# On the biaxial strain in the (110) plane required for a given volume per atom of SiGe (zinc blende)

This section seeks the biaxial strain in the (110) plane that brings the volume per atom of SiGe (zinc blende) to 22.44 Å³ within 0.06 Å³, using a series of PBEsol calculations in Quantum ESPRESSO 7.5. The set of settings at which calculations were possible is limited to 0, +1.2, +2.4 and +3.6 %.

The search begins at 0 %, where the value obtained is 21.23 Å³.

Given that the present result is too low, and given that stretching a crystal usually gives it more volume, the appropriate next setting is +2.4 %. It gives 22.04 Å³.

On a linear estimate from the last two points, the target should be reached at roughly +3.6 %. At +3.6 %, the nearest setting available, the calculation gives 22.47 Å³.

With this result inside the tolerance, the search is complete after three runs.

All of the calculations mentioned in the preceding paragraphs are summarised below in chronological order.

| strain (%) | volume per atom (Å³) |
|---|---|
| 0 | 21.23 |
| 2.4 | 22.04 |
| 3.6 | 22.47 |